**Tuning the volume per atom of FeNi (P4/mmm) by strain along [100] under uniaxial stress**

The goal is a volume per atom of 10.61 Å³ for FeNi (P4/mmm), within 0.01 Å³. We vary the strain along [100] under uniaxial stress and calculate with PBEsol in VASP. Calculations are available only at -1.5, 0, +1.5 and +3 %.

The first run, at +3 %, gives 10.75 Å³.

The value so far is too high. Since stretching a crystal usually gives it more volume, the next run uses +1.5 %. It gives 10.68 Å³.

Drawing a straight line through the last two results points to about 0.0 %. At the nearest setting, 0 %, the result is 10.61 Å³.

The target is reached within the tolerance. In total, three runs were made.